Which strain along [010] under uniaxial stress brings the transverse strain of ZrTiO4 (Pmma) to 0.60 %, give or take 0.05 %? The calculations below, done with PBEsol in VASP, settle it. As for the grid, it covers -1.5, -0.75, +0.75 and +1.5 % and nothing in between, since no other settings could be run.

A first run at +1.5 % yields -0.51 %. Here the physics helps: a crystal that is stretched in one direction usually shrinks across it. With the current value too low, the search moves to +0.75 %, giving -0.26 %. Drawing a straight line through the last two points puts the target near -1.83 %. At -1.5 %, the closest setting available, the result is 0.57 %. This one is within tolerance: 0.57 % at -1.5 %. That makes three runs in all.